### How a crystal with a target volume per atom is picked out from crystals of four elements

The question is which of 12 crystals of four elements has a volume per atom of 15.3 Å³, within 0.5 Å³. It is answered by calculating the volume per atom of the candidates one by one, with PBE+U in VASP.

Before the search is started, the mean atomic mass is known for every candidate, as shown below.

```
candidate    structure  mean atomic mass (u)
Ba4Fe6WO16          C2                 49.04
BaCa3Mn4F16         Cm                 32.55
BaCr2Si2O8       P-3m1                 32.73
Sr3CaV2O9        P-62c                 36.59
Cs3Rb3CoO4      P6_3mc                 70.73
Rb2Zn3NiF10        P-1                 38.48
CrTlAu2F6        Fm-3m                 76.43
FeCuSiO4          Pnma                 30.21
BaMn2Bi2O8         R-3                 61.01
Gd3RhSiGe         Pnma                112.56
Na3Cr2Co2O8       Pmmn                 27.92
Eu2Hg2RhGe5       Ibam                117.12
```

For crystals of four elements, the mean atomic mass and the volume per atom have mostly risen together in earlier results: a higher mean atomic mass went with a larger volume per atom. The next candidate is chosen on this basis.

The first candidate is Ba4Fe6WO16, for which a volume per atom of 19.6 Å³ is obtained.

This result is too high, so a crystal with a lower mean atomic mass is chosen next: FeCuSiO4, whose mean atomic mass is 30.21 u. It gives 11.3 Å³.

From the last two results, a straight line suggests a mean atomic mass of about 39.28 u. The candidate closest to this is Rb2Zn3NiF10, with 38.48 u, and a value of 15.6 Å³ is found.

Rb2Zn3NiF10 meets the target with 15.6 Å³, after three runs.